## Picking out a crystal of wanted ionisation energy from films with (010) faces

Which of 13 films with (010) faces has an ionisation energy of 4.5 eV, within 0.1 eV? We calculate the ionisation energy one candidate at a time with PBEsol in VASP.

The table below lists the mean nearest-neighbour distance for each candidate, as known from earlier calculations.

```
candidate           crystal structure                    film  mean nearest-neighbour distance (Å)
Al4AsP3(010)                       Cm                   7.8 Å                                2.349
ScAlGaN3(010)                    Imm2                   6.5 Å                                2.072
TaCrO4(010)                      Cmmm                   6.6 Å                                1.917
NaBiS2(010)                      Fdd2                   5.8 Å                                2.606
GaInAsP(010)                       Pm                  10.2 Å                                2.417
GaIn2As2P(010)                   Imm2                   6.2 Å                                2.517
In3Sb2P(010)                     Imm2                  20.1 Å                                2.642
NbGaO4(010)                      Cmmm                   6.7 Å                                1.924
LuTaO4(010)                      P2/c                   5.4 Å                                1.937
SnSiO4(010)                      Cmmm                   6.4 Å                                1.850
Al2GaN3(010)                     Imm2                   9.4 Å                                1.858
Mg2SiO4(010)                     Pbam                  13.2 Å                                1.849
Zr3Si3Br2N6F4(010)                  –  7 Å, Br at the surface                                1.817
```

The choice is guided by earlier results for films with (010) faces: where the mean nearest-neighbour distance is larger, the ionisation energy is mostly lower.

For NaBiS2(010), the first candidate, the result is 5.0 eV. The value lies above the target. Next is In3Sb2P(010), whose mean nearest-neighbour distance of 2.642 Å is larger, and it gives 4.6 eV. The search is therefore over: this crystal meets 4.5 eV.